Finding the strain along [1-100] under uniaxial stress that gives AlInAs2 (R3m) the wanted density

The question is at which strain along [1-100] under uniaxial stress the density of AlInAs2 (R3m) reaches 4.707 g/cm³, within 0.005 g/cm³. I answer it with PBEsol calculations in the unnamed plane-wave code. My runs are limited to -1.5, 0, +1.5 and +3 %.

The first run, at 0 %, gives 4.770 g/cm³. Status: the value is too high. From physics, stretching a crystal usually lowers its density. I therefore ran +1.5 % next, which returned 4.737 g/cm³. A linear estimate from the last two points puts the target near +2.9 %. I ran the closest setting, +3 %, and got 4.704 g/cm³. That is within tolerance, so I stopped there.